I search for the strain along [1-100] under uniaxial stress that gives WMo3Te2Se6 (P3m1) a minimum direct gap of 1.060 eV (tolerance 0.008 eV), calculating with rev-vdW-DF2 in VASP 6.6.1. I can only run the calculations at -2, -1, 0, +1 and +2 %.

Run 1, at +1 %, gives 0.995 eV. Too low. With a single run I cannot tell the direction, so I make a second run at +2 %, which gives 0.954 eV. A straight line through the last two runs reaches the target at about -0.6 %. The nearest available setting is -1 %, which gives 1.076 eV. Since the target falls between -1 % and +1 %, the next run is at 0 %, which gives 1.036 eV. Between -1 % and 0 % there is no further setting to try. Their results bracket 1.060 eV, but neither falls within the tolerance. I note -1 % as the closest, with 1.076 eV, and a linear estimate of about -0.6 % for where 1.060 eV would be reached.

For reference, here are all the runs, in the order I ran them.

| strain (%) | minimum direct gap (eV) |
|---|---|
| 1 | 0.995 |
| 2 | 0.954 |
| -1 | 1.076 |
| 0 | 1.036 |